At which share of Te replaced by Se does HfTeS (single layer) have a lattice parameter a of 3.76 Å, to within 0.01 Å? Calculations with r2SCAN in VASP are used to answer this. Runs are possible only at the following settings: 0, 25, 50, 75 and 100 %.

A first run at 100 % comes out at 3.70 Å.

Too low at the extreme setting means the remaining settings are all on one side. The next run uses 50 % and returns 3.76 Å.

This lies within the tolerance, so the search ends here.